Which biaxial strain in the (0001) plane gives La2O3 (P-3m1) the maximum zone-centre phonon frequency without LO shift I want

At which biaxial strain in the (0001) plane does the maximum zone-centre phonon frequency without LO shift of La2O3 (P-3m1) reach 439.5 cm⁻¹, within 0.4 cm⁻¹? I answered this with PBE calculations in CP2K. The only settings available for runs are -2.4, -1.6, -0.8 and 0 %.

I started at -0.8 %, which gives 436.4 cm⁻¹.

Too low so far. With only one point the direction is unclear, so the second run is at 0 %, giving 433.2 cm⁻¹.

From a linear estimate over the last two runs, the target should be near -1.58 %. The nearest setting I can use is -1.6 %: 439.3 cm⁻¹.

The target of 439.5 cm⁻¹ is met within the tolerance, and the search stops.